Calculations with PET-OMat-S, carried out in UPET 0.3.1, are used to find the pressure that brings the lattice parameter a of TiCoGe (P-62m) to 6.09 Å, within 0.01 Å. Runs exist for 0, 2.5, 5 and 10 GPa only.

A first calculation at 0 GPa returns 6.20 Å. So far the result is too high, and pressure usually shortens the lattice parameters. The search therefore moves to 2.5 GPa, which gives 6.17 Å.

A straight line through the last two runs reaches the target at about 9.2 GPa. The nearest available setting is 10 GPa, which gives 6.09 Å. Here the result is close enough to 6.09 Å to fall within the tolerance, which ends the search.

All runs are collected in the following table, in the order carried out.

```
pressure (GPa),a (Å)
0,6.20
2.5,6.17
10,6.09
```